At which biaxial strain in the plane normal to [001] does the band gap of CsPbCl3 (cubic perovskite) come to 1.61 eV, within 0.01 eV? This was determined from LDA calculations in the unnamed plane-wave code. Runs can only be performed at the following settings: 0, +0.6, +1.2, +1.8, +2.4 and +3 %.

Starting at 0 %, the result is 1.53 eV. A result that is too low at the edge of the range leaves only one direction open. Accordingly, +0.6 % was chosen next, giving 1.56 eV. A straight line through the last two runs reaches the target at about +1.60 %. The nearest available setting is +1.8 %, which gives 1.61 eV. The target of 1.61 eV is thus met within tolerance, and the search stops here.